**A search among crystals of space group P3m1 for a chosen density**

Calculations with rSCAN in VASP were made, one candidate at a time, to find which of 10 crystals of space group P3m1 reached a density of 4.9 g/cm³, within 0.3 g/cm³. For all candidates, the mean atomic mass had already been established. It is listed below.

\begin{tabular}{lr}
\hline
candidate & mean atomic mass (u) \\
\hline
CuAuSnBi & 147.1 \\
CdPbSe2 & 119.4 \\
ZrHfCN & 73.9 \\
HgSiPN & 68.4 \\
MoSi3C4 & 28.5 \\
HfWCN & 97.1 \\
ZnSnN2 & 53.0 \\
AlGaInP3 & 50.7 \\
YScInN3 & 48.5 \\
Ge3Sn2Pb7 & 158.8 \\
\hline
\end{tabular}

Earlier results for crystals of space group P3m1 showed that those with a higher mean atomic mass mostly had a higher density, and this guided the choice of candidates.

For the first candidate, AlGaInP3, the calculation gave a density of 3.8 g/cm³. Since the result was too low, the next candidate was chosen with a higher mean atomic mass. This was HgSiPN (68.4 u), which gave 6.6 g/cm³. From the last two results, a straight line suggested a mean atomic mass of about 57.7 u. Among those left, ZnSnN2 was nearest at 53.0 u, and its result was 6.5 g/cm³. The closest value obtained was 3.8 g/cm³, for AlGaInP3. The results up to that point, read together with the rule used to choose candidates, indicated that the wanted crystal would have a mean atomic mass between 50.7 u and 53.0 u. Because no remaining candidate had a mean atomic mass within that range, the search was concluded after three runs without a match.